### Crystals of four elements: picking a crystal by its minimum direct gap

Find one of 11 crystals of four elements whose minimum direct gap is 0.9 eV, within 0.1 eV. You compute the candidates one after another using r2SCAN+rVV10 in the unnamed plane-wave code. The crystal structures were relaxed with PBEsol before these calculations. Here is the known mean atomic mass of each candidate.

| candidate | structure | mean atomic mass (u) |
|---|---|---|
| ZnHgPb2S4 | Cm | 101.1 |
| Zr2TiSn3O9 | Amm2 | 48.7 |
| Ti2SnPbO6 | P4/mmm | 51.8 |
| Sr3Zr2TiO9 | Cmmm | 42.5 |
| Zr3Ti2Pb5O15 | Cm | 65.8 |
| SrYCoO4 | I4mm | 42.8 |
| Mg2ZnHgS4 | Cm | 55.4 |
| La2YAlO6 | P4/mmm | 49.0 |
| AlIn4As2P3 | R3m | 72.9 |
| MgZnSeS | R3m | 50.2 |
| Ag6WGeS8 | Pm | 72.5 |

We pick candidates with a simple rule that holds for crystals of four elements: a higher mean atomic mass usually comes with a smaller minimum direct gap.

You start with SrYCoO4, which gives 1.2 eV. That is too high, so the next candidate has a higher mean atomic mass: La2YAlO6, with 49.0 u. It gives 2.2 eV. With La2YAlO6, the value moves the wrong way. The mean atomic mass does not tell the whole story, so you keep searching. Since the value exceeds the target, AlIn4As2P3 comes next, with a higher mean atomic mass of 72.9 u. It gives 0.9 eV. That matches the target of 0.9 eV, and the search ends after three runs.